This record asks which of 12 films that contain arsenic has a work function of 2.34 eV, to within 0.05 eV. The work function is calculated for one candidate at a time with PBE in GPAW. For each candidate, the mean nearest-neighbour distance is already known from earlier calculations and is given here.

| candidate | crystal structure | film | mean nearest-neighbour distance (Å) |
|---|---|---|---|
| SrCoAgAs2(100) | P4/nmm | 6.5 Å | 2.583 |
| Na4PdPtAs4(100) | C2/m | 6.8 Å | 2.712 |
| NbAs(100) | I4_1md | 6.9 Å | 2.564 |
| LiCoAs(100) | P4/nmm | 7.5 Å | 2.412 |
| GaAlAs2(110) | P4/mmm | 5.4 Å | 2.566 |
| SrPd2As2(100) | P4/nmm | 4.5 Å | 2.621 |
| CrAs(010) | Pnma | 3.6 Å | 2.449 |
| Ti2GaAs3(11-20) | P-6m2 | 5.4 Å | 2.511 |
| Ni2AsI(11-20) | P-6m2 | 3.7 Å | 2.394 |
| Fe2As(100) | P4/nmm | 7.3 Å | 2.450 |
| BaPd2As2(100) | I4/mmm | 9.0 Å | 2.668 |
| Ti2AlAs(100) | Imm2 | 3.4 Å | 2.581 |

Earlier work on films that contain arsenic suggests that their mean nearest-neighbour distances and work functions mostly move in opposite directions, a larger mean nearest-neighbour distance going with a smaller work function. That guided the selection here.

First candidate: CrAs(010), 5.07 eV. The value is above the target, so Na4PdPtAs4(100) is chosen for its larger mean nearest-neighbour distance of 2.712 Å. Its result is 2.31 eV. This crystal meets the target within the tolerance, and the search finished after two runs.